**Finding the wanted formation energy among crystals that contain vanadium**

Goal: among 9 crystals that contain vanadium, one with a formation energy of −2.2446 eV/atom, within 0.0900 eV/atom. The formation energy is calculated per candidate with PBE in VASP 6.6.1.

Known values of the mean nearest-neighbour distance from earlier calculations are given for all candidates in the table below.

| candidate | structure | mean nearest-neighbour distance (Å) |
|---|---|---|
| VSiC2 | R3m | 1.914 |
| Ta2V2CN3 | Fmm2 | 2.140 |
| VAl3N | Pm-3m | 2.177 |
| TaVFe2O8 | Amm2 | 1.816 |
| TaV2PO10 | Pm | 1.687 |
| VInS2O2 | Cmmm | 2.082 |
| V3IrO6 | R3m | 1.763 |
| VMnB2O6 | R-3 | 1.522 |
| SrV2 | P4_332 | 2.619 |

Earlier results for crystals that contain vanadium show that those with a larger mean nearest-neighbour distance mostly have a higher formation energy. This guides the choice of the next candidate.

For VSiC2, the first candidate, the calculation gives 0.0541 eV/atom.

Since the value is above the target, the next choice is VMnB2O6, whose mean nearest-neighbour distance is smaller at 1.522 Å. The result is −2.1799 eV/atom.

With this result the target of −2.2446 eV/atom is met, and the search among the crystals is complete.